For B2AsP (P3m1), we search for the biaxial strain in the (0001) plane that gives a birefringence of 0.1399, with a tolerance of 0.0040. The calculations use PBEsol in Quantum ESPRESSO. The settings we are able to run are -2.4, -1.2, 0 and +1.2 %, and no others.

The first setting is −2.4 %, which gives 0.1607. The first run used the setting at one end of the range, and its result was already too high. That leaves only the settings on one side, so the next run uses 0 %, which gives 0.1108. The linear estimate from the last two runs is about −1.4 %. At −1.2 %, the nearest available setting, we get 0.1373. That is close enough to 0.1399, and the search ends after three runs.